How we set the maximum zone-centre phonon frequency without LO shift of YAl2 (cubic Laves) by changing the pressure

The question was at which pressure the maximum zone-centre phonon frequency without LO shift of YAl2 (cubic Laves) would reach 324 cm⁻¹, within 1 cm⁻¹, and we answered it with MACE-MPA-0 calculations in MACE. Only the settings 0, 0.5, 1 and 2 GPa are admissible for the calculations.

We started at 0 GPa and got 317 cm⁻¹.

That first run, at the outermost setting, gave a value that was too low. Nothing lay past it, so we went the other way to 0.5 GPa, and the result was 324 cm⁻¹. This result was close enough to the target of 324 cm⁻¹, and the search ended after two runs.